Runs with PBEsol in the unnamed code determine at which biaxial strain in the (11-20) plane the density of InBSbN (P3m1) equals 6.23 g/cm³, within 0.01 g/cm³. Our setup supports runs at -0.75, 0, +0.75 and +1.5 % only.

The first run, at 0 %, gives 6.36 g/cm³. Because stretching a crystal usually lowers its density, a result that is too high points to +0.75 % as the next setting. That run gives 6.29 g/cm³. From a linear estimate on the last two points, the target lies at about +1.39 %. The run at the nearest setting, +1.5 %, gives 6.22 g/cm³. This lies within the tolerance of the target, so the search ends here.